# Search among films with (100) faces that contain tellurium for a target density of states near the Fermi level

The question was which of 15 films with (100) faces that contain tellurium has a density of states near the Fermi level of 0.499 states/eV per atom, within 0.020 states/eV per atom. We calculated the density of states near the Fermi level for one candidate at a time with PBEsol in the unnamed plane-wave code. The mean nearest-neighbour distance of each candidate was already known from earlier calculations and is listed below.

```
candidate          crystal structure                     film  mean nearest-neighbour distance (Å)
Sc5GeTe4(100)                   I4/m                   13.7 Å                                 2.73
Nb2Te3(100)                     C2/m                   12.4 Å                                 2.76
HfGeTe(100)                   P4/nmm                    5.8 Å                                 2.81
MnCoTeC(100)                  Pmn2_1                    8.8 Å                                 2.01
Hf5Si2Ge3Te5(100)                  –  10 Å, Si at the surface                                 2.78
Hf5Ge3Pb2Te5(100)                  –  10 Å, Pb at the surface                                 2.86
La2SbTe3(100)                 P4/nmm                   11.1 Å                                 3.14
In2Bi2TeS3(100)                    –  12 Å, Te at the surface                                 2.65
Te3S2(100)                         –   11 Å, S at the surface                                 2.70
PtSnTe4(100)                    C2/m                   10.9 Å                                 2.75
InPb4Te5(100)                 I4/mmm                    9.0 Å                                 3.01
Mn4P3Te(100)                       –  10 Å, Te at the surface                                 2.31
In3SbTe2(100)                   Immm                    8.6 Å                                 2.91
Cu2SiTe3(100)                   Imm2                    6.3 Å                                 2.49
Cu3SbTe4(100)                  I-42m                    6.0 Å                                 2.57
```

Earlier results had shown that, for films with (100) faces that contain tellurium, the mean nearest-neighbour distance and density of states near the Fermi level mostly move in opposite directions, a larger mean nearest-neighbour distance going with a lower density of states near the Fermi level. This informed the choice.

For Cu2SiTe3(100), the first candidate, the result was 0.841 states/eV per atom. Since the result was too high, we chose In3SbTe2(100), with a larger mean nearest-neighbour distance (2.91 Å). Its result was 0.285 states/eV per atom. A linear estimate gave about 2.75 Å for the mean nearest-neighbour distance. The closest candidate left was PtSnTe4(100), with 2.75 Å, and it came out at 0.347 states/eV per atom. Since the result was too low, we chose In2Bi2TeS3(100), with a smaller mean nearest-neighbour distance (2.65 Å). Its result was 0.159 states/eV per atom. In2Bi2TeS3(100) did not follow the rule of thumb: its result lay further from the target. The mean nearest-neighbour distance was not all that mattered, so we kept going. Since the result was too low, we chose Cu3SbTe4(100), with a smaller mean nearest-neighbour distance (2.57 Å). Its result was 0.489 states/eV per atom. The result was within the tolerance, and the search ended with this crystal.